I look among 10 films with (10-10) faces for one with a surface energy of 0.71 J/m² within 0.10 J/m², calculating each candidate in turn with LDA in CP2K 2026.2.

From earlier calculations, I already have the mean nearest-neighbour distance for every candidate:

| candidate | crystal structure | film | mean nearest-neighbour distance (Å) |
|---|---|---|---|
| InN(10-10) | wurtzite | 12.2 Å | 2.10 |
| ZrN(10-10) | NiAs type | 11.0 Å | 2.22 |
| RbC8(10-10) | P6/mmm | 12.9 Å | 1.60 |
| Al2Ni(10-10) | P-3m1 | 12.0 Å | 2.36 |
| Si5SnC6(10-10) | P31m | 4.8 Å | 1.80 |
| Na3Bi(10-10) | P6_3/mmc | 4.7 Å | 2.85 |
| SiC(10-10) | NiAs type | 9.9 Å | 1.97 |
| NiCuSb2(10-10) | P-3m1 | 14.0 Å | 2.51 |
| CdCN2(10-10) | R-3m | 5.1 Å | 1.45 |
| CdS(10-10) | NiAs type | 13.2 Å | 2.67 |

My choice was guided by earlier results for films with (10-10) faces. In these, a larger mean nearest-neighbour distance mostly comes with a lower surface energy.

For InN(10-10), the first candidate, I get 1.51 J/m². The result is too high. I move to a larger mean nearest-neighbour distance and try Al2Ni(10-10) (2.36 Å), which gives 1.35 J/m². To bring the value down, I pick CdS(10-10), with a larger mean nearest-neighbour distance (2.67 Å), and get 0.69 J/m². With this result, the search is complete. This is the crystal I was after.